At which strain along [0001] under uniaxial stress does the transverse strain of NiSb (NiAs type) reach −0.85 %, within 0.09 %? We answer this with PBEsol calculations in VASP. Our setup supports runs at -3, -1.5, +1.5 and +3 % only.

At −3 %, the first calculation yields 0.95 %.

The value so far is too high. Since a crystal that is stretched in one direction usually shrinks across it, the search moves to +1.5 %, which gives −0.44 %.

A straight line through the two latest results meets the target near +2.8 %, so the next run uses +3 % and returns −0.86 %.

The result matches the target of −0.85 % within the tolerance, and the search stops after three runs.